**Which strain along [111] under uniaxial stress brings LiAl3 (Cu3Au type) to the wanted volume per atom?**

This report tracks a search: we vary the strain along [111] under uniaxial stress for LiAl3 (Cu3Au type) until its volume per atom reaches 16.17 Å³ within 0.01 Å³, calculating with PBEsol in GPAW. We restrict the search to -0.75, 0, +0.75 and +1.5 %, since the setup allows runs at these settings only.

At 0 %, the first calculation yields 16.11 Å³. The current value is too low, and stretching a crystal usually gives it more volume. The next run therefore uses +1.5 % and returns 16.23 Å³.

A straight line through the last two runs reaches the target at about +0.75 %. The nearest available setting is +0.75 %, and it gives 16.17 Å³. The value is close enough to 16.17 Å³, so no further runs follow.